Problem: at which biaxial strain in the (100) plane does the density of TiB (Pnma) reach 4.51 g/cm³, within 0.01 g/cm³? Calculations with PBE in Quantum ESPRESSO answer this. The setting must be one of 0, +1, +2 and +3 %, as no other runs are possible.

Run one is made at 0 % and gives 4.57 g/cm³. Here the value is too high. It is known that stretching a crystal usually lowers its density, so +1 % is chosen next. The run gives 4.50 g/cm³. That result is close enough to the target of 4.51 g/cm³, and the search stops after two runs.